This search goes through 9 crystals of three elements to find a formation energy of -1.0869 eV/atom, within 0.0600 eV/atom. One candidate is calculated at a time, using PBE in Quantum ESPRESSO 7.5.

The mean nearest-neighbour distance of each candidate is known from earlier calculations:

```
candidate          mean nearest-neighbour distance (Å)
NbCrSi (P-62m)                                   2.481
ScTi3N4 (Pm-3m)                                  2.153
Cd5Te4S (R3m)                                    2.777
ScFeO3 (R-3)                                     1.984
LaY4As5 (R-3m)                                   2.940
SrCa3Pb12 (Im-3m)                                3.495
Zr5C2N3 (C2/m)                                   2.298
ZrTiSe4 (P2_1/m)                                 2.632
In2SbAs (R3m)                                    2.729
```

For crystals of three elements, earlier results show that the formation energy is mostly higher where the mean nearest-neighbour distance is larger. This helps in choosing which candidate to try. The search starts with ScTi3N4, which gives -1.7647 eV/atom. The result is below the target. A crystal with a larger mean nearest-neighbour distance is next, ZrTiSe4 at 2.632 Å, and it gives -1.1192 eV/atom. That settles it: this is the crystal that was looked for.